**Searching among crystals of three elements for a target band gap**

Which of 12 crystals of three elements has a band gap of 6.891 eV, within 0.200 eV? The band gap is calculated for one candidate at a time, with GLLB-SC in GPAW 26.7.0. The crystal structures had been relaxed with HSE06+D3 before these calculations.

The mean atomic mass is already known for each candidate and is listed below.

| candidate | structure | mean atomic mass (u) |
|---|---|---|
| PNF2 | Cmc2_1 | 20.7 |
| ZnH6C2 | P2_1/c | 10.6 |
| ZrSeS | P1 | 67.4 |
| Bi4P2Se3 | P-3m1 | 126.1 |
| Zr3Se5S | R3 | 77.8 |
| AlIn2Se3 | P1 | 82.3 |
| GeSeS | P2_1/c | 61.2 |
| Ga2SnI6 | R3 | 113.3 |
| GeSeS | Pc | 61.2 |
| HgH6C2 | P2_1/c | 25.6 |
| AsNF2 | Cmc2_1 | 31.7 |
| Bi4Sb2Se3 | P-3m1 | 146.3 |

In earlier results for crystals of three elements, the mean atomic mass and the band gap mostly move in opposite directions: a higher mean atomic mass goes with a smaller band gap. This is used to select the next candidate. The search opens with Bi4P2Se3. Its band gap is 0.787 eV. The value is below the target, which points to a lower mean atomic mass. Accordingly, AsNF2 (mean atomic mass 31.7 u) is calculated and gives 5.848 eV. According to a straight line through the last two points, the target lies at a mean atomic mass of about 12.2 u. The remaining candidate closest to this is ZnH6C2 (10.6 u), giving 7.138 eV. From the last two results, a linear estimate places the target near a mean atomic mass of 14.6 u. PNF2, with 20.7 u, is the nearest candidate left and gives 9.646 eV. Against expectation, the result for PNF2 is further from the target than before. Other factors besides the mean atomic mass must play a role. We continue. Since the value lies above the target, HgH6C2 follows, with its higher mean atomic mass of 25.6 u. It yields 6.915 eV. This crystal is therefore the one that was sought, and the search ends here.